Target: a change in volume per atom of 7.133 %, within 0.300 %, among 15 point defects in crystals that contain arsenic. Candidates are computed one by one using LDA in GPAW.

From earlier calculations, the candidates have the following distances to the site's neighbours:

| candidate | crystal structure | defect | mean distance to neighbours (Å) |
|---|---|---|---|
| Ga3As2P | Imm2 | S-doped, cell of 30 atoms | 2.44 |
| AlGaSbAs | P3m1 | Se-doped, −2% biaxial strain in the (0001) plane, cell of 36 atoms | 2.52 |
| InAs | Cmc2_1 | 6.25% Te, +1.2% biaxial strain in the (11-20) plane | 2.87 |
| Li2Mg2BiAs | P-4m2 | 12.5% Sn | 2.76 |
| Si3As4 | P-43m | S-doped, cell of 28 atoms | 2.30 |
| Al5InAs6 | P-3m1 | 20% Pb | 3.09 |
| Ga2AsBr | R3m | 25% S, −0.5% biaxial strain in the (0001) plane | 2.41 |
| In2SbAs | P-4m2 | 25% Sn | 2.66 |
| In2AsP | P-4m2 | 12.5% Pb | 2.68 |
| AlIn2SbAs2 | Imm2 | 25% Te | 2.80 |
| Al3As2P | Imm2 | Te-doped, cell of 30 atoms | 2.66 |
| AlB3As2P2 | R3m | Ge-doped, cell of 32 atoms | 2.06 |
| GaAlAs2 | P-4m2 | Ge-doped, cell of 32 atoms | 2.41 |
| Ga3In3As5P | Pmm2 | 10% S | 2.53 |
| Al3B5As8 | Cm | 20% Si | 2.31 |

Earlier results show that, for point defects in crystals that contain arsenic, the change in volume per atom is mostly larger when the distance to the site's neighbours is larger. This guides which candidate comes next.

1. The search begins with Se-doped AlGaSbAs, at 0.035 %.
2. Below the target, hence Al5InAs6 with 20% Pb next, whose distance to the site's neighbours of 3.09 Å is larger. Result: 7.317 %.

This lies close enough to the target of 7.133 %, which makes this crystal the answer.